# Search over biaxial strain in the (001) plane for a set density in Ge3SnS4 (C2/m)

At what biaxial strain in the (001) plane does the density of Ge3SnS4 (C2/m) reach 4.91 g/cm³, within 0.01 g/cm³? Calculations with PBEsol in GPAW answer this. Only -3, -2, -1 and 0 % can be used as settings.

Starting at 0 % gives a value of 4.78 g/cm³. A value that is too low calls for a change of setting. It is known that stretching a crystal usually lowers its density. This points to -1 %. With -1 %, the value is 4.85 g/cm³. A straight line through the last two runs reaches the target at about -1.9 %. The nearest available setting is -2 %. It gives 4.90 g/cm³. That is within the allowed distance from 4.91 g/cm³. The search is complete.